**Search for the biaxial strain in its plane at which TiTe2 (single layer) reaches a given mean nearest-neighbour distance**

For TiTe2 (single layer), the biaxial strain in its plane is varied until the mean nearest-neighbour distance comes to 2.797 Å within 0.001 Å. Runs use VASP 6.6.1 with PBE. Runs are possible only at 0, +1.2, +2.4 and +3.6 %.

The search starts at 0 % with a result of 2.781 Å. It is known that stretching a crystal usually moves its atoms apart. As the value so far is too low, +1.2 % is chosen next and yields 2.789 Å. From a straight line through the last two results, the target lies near +2.4 %. At +2.4 %, the closest available setting, the result is 2.797 Å. That is close enough to 2.797 Å, and no further runs are made.